Which of 10 films that contain boron has a net spin moment per atom of 0.590 μB, within 0.020 μB? We calculate the net spin moment per atom with PBEsol in VASP, one candidate at a time.

Earlier calculations give the mean nearest-neighbour distance for every candidate, as shown in the following table.

| candidate | crystal structure | film | mean nearest-neighbour distance (Å) |
|---|---|---|---|
| Co10B3C2(101) | – | 8 Å, C at the surface | 1.9933 |
| FeB(001) | Cmcm | 7.4 Å | 1.9320 |
| Fe3NiB2(110) | Fmm2 | 5.4 Å | 2.0412 |
| GdB12(001) | Fm-3m | 7.5 Å | 1.7505 |
| V2Cr3B10(11-20) | – | 7 Å, V at the surface | 1.8672 |
| MnCoNi2B2(110) | Fmm2 | 7.2 Å | 2.0171 |
| FeNi3B2(110) | Fmm2 | 7.2 Å | 2.0191 |
| Al2Fe5B3(001) | – | 7 Å, Al at the surface | 2.0228 |
| Fe2MoB4(001) | Immm | 6.3 Å | 1.9390 |
| Cr3Mo2B10(11-20) | – | 7 Å, Mo at the surface | 1.8625 |

A useful pattern from earlier results: among films that contain boron, a larger mean nearest-neighbour distance mostly comes with a larger net spin moment per atom. We will use this as a guide.

Our first calculation is for GdB12(001), with a result of 0.529 μB. Since the value falls short, we look for a larger mean nearest-neighbour distance. Cr3Mo2B10(11-20) has 1.8625 Å, and its result is 0.064 μB. Against our expectation, Cr3Mo2B10(11-20) gives a result further from the target. Clearly more than the mean nearest-neighbour distance matters here, and we carry on. We are below the target, so we go to Al2Fe5B3(001), whose mean nearest-neighbour distance of 2.0228 Å is larger. This gives 0.597 μB. This lies within the tolerance, so the search ends with this crystal.